The question for TaWN2 (Imm2) is at which shear strain between [100] and [001] its Fermi velocity reaches 5.350 ×10⁵ m/s, within 0.010 ×10⁵ m/s. We are answering it with PBE calculations in CP2K. The available settings are 0, +2.25, +4.5 and +6.75 %, and nothing in between can be run.

The first run, at 0 %, gives 5.415 ×10⁵ m/s.
A value that is too high from the very end of the range narrows things down to one side. Our next run therefore used +2.25 %, and it returned 5.414 ×10⁵ m/s.
We are heading the right way and need to go further, so the next run is at +4.5 %. It comes out at 5.377 ×10⁵ m/s.
Drawing a straight line through the last two results puts the target near +6.1 %. We ran the closest available setting, +6.75 %, and got 5.313 ×10⁵ m/s.
We have run out of settings to try. +4.5 % and +6.75 % sit next to each other and their results straddle 5.350 ×10⁵ m/s, but neither is close enough. The better of the two is +4.5 %, giving 5.377 ×10⁵ m/s. A linear estimate places the target near +5.4 %.